This entry identifies which of 13 crystals that contain tin has a shear modulus of 36.6 GPa, within 1.0 GPa. It calculates the shear modulus for one candidate at a time with SevenNet-l3i5 in SevenNet.

Earlier calculations provide the mean nearest-neighbour distance of every candidate. The table shows these values.

```
candidate           mean nearest-neighbour distance (Å)
Cu5PdSn2 (Pmm2)                                    2.66
Ni9Sn2Sb (I4/mmm)                                  2.60
SiGe2Sn3 (P3m1)                                    2.61
HfSi2SnO8 (P-1)                                    1.83
Cu2HgSnTe4 (Aem2)                                  2.66
Ca9GeSn2O3 (P-3m1)                                 2.60
Si5Sn (P3m1)                                       2.42
Si4Ge5Sn (Cm)                                      2.44
Li4Cd2SnPb (R-3m)                                  2.90
Ca6SiSnO2 (P4/mmm)                                 2.59
NiCu4Au3Sn4 (Amm2)                                 2.64
Ir3Sn2S2 (R-3m)                                    2.48
MgSnPb4S6 (P2/m)                                   2.84
```

In earlier results for crystals that contain tin, the shear modulus is mostly lower when the mean nearest-neighbour distance is larger. The candidates are chosen with this in mind.

The first result, for HfSi2SnO8, is 119.1 GPa. Since the value lies above the target, the search picks Ca6SiSnO2, whose mean nearest-neighbour distance of 2.59 Å is larger. It gives 34.8 GPa. That is too low, so the next candidate has a smaller mean nearest-neighbour distance: Ir3Sn2S2, with a mean nearest-neighbour distance of 2.48 Å. It gives 35.0 GPa. The value is too low, so Si4Ge5Sn, with a smaller mean nearest-neighbour distance of 2.44 Å, comes next and gives 32.8 GPa. Contrary to the rule of thumb, the value for Si4Ge5Sn lies further from the target, so other factors besides the mean nearest-neighbour distance play a part. Since the value lies below the target, the search picks Si5Sn, whose mean nearest-neighbour distance of 2.42 Å is smaller. It gives 37.0 GPa. With this match, the search concludes after five runs.